# Which of the crystals that contain tellurium has the wanted minimum direct gap

I looked for a minimum direct gap of 1.26 eV, within 0.10 eV, among 11 crystals that contain tellurium. Each candidate was calculated in turn, using HSE06 in VASP. All crystal structures come from an earlier relaxation with r2SCAN. Here are the candidates with their known mean atomic masses:

| candidate | mean atomic mass (u) |
|---|---|
| Sc2GeTe2Se2 (I-4m2) | 82.2 |
| SnPb2Te2Se (Imm2) | 144.5 |
| Cd5Hg3Te8 (Pm) | 136.5 |
| Cd4TeSe2S (P3m1) | 95.9 |
| Ge2SnTe2Se (P-3m1) | 99.7 |
| MgTe (wurtzite) | 76.0 |
| MgZn2PbTe4 (P-4m2) | 109.1 |
| Ga2In6Te7S (Amm2) | 109.6 |
| Cd2TeS (Cm) | 96.1 |
| Ca2TeSe (P-6m2) | 71.7 |
| Zn3TeS2 (P3m1) | 64.6 |

For crystals that contain tellurium, earlier results show a clear trend. A higher mean atomic mass usually means a smaller minimum direct gap. So I picked candidates with that in mind. I started with SnPb2Te2Se, which gave 0.56 eV. The value was too low, so the next candidate needed a lower mean atomic mass. Cd5Hg3Te8 has 136.5 u. Its result was 0.73 eV. A straight line through the last two results puts the target at a mean atomic mass of about 111.6 u. Of those left, Ga2In6Te7S comes nearest, at 109.6 u. It gave 0.37 eV. With Ga2In6Te7S the result moved the wrong way. So mean atomic mass isn't the only factor. I continued from there. With the result too low, the search moves to Sc2GeTe2Se2, whose mean atomic mass of 82.2 u is lower, and obtains 1.23 eV. That matches 1.26 eV within the tolerance. This is the one. It took four runs.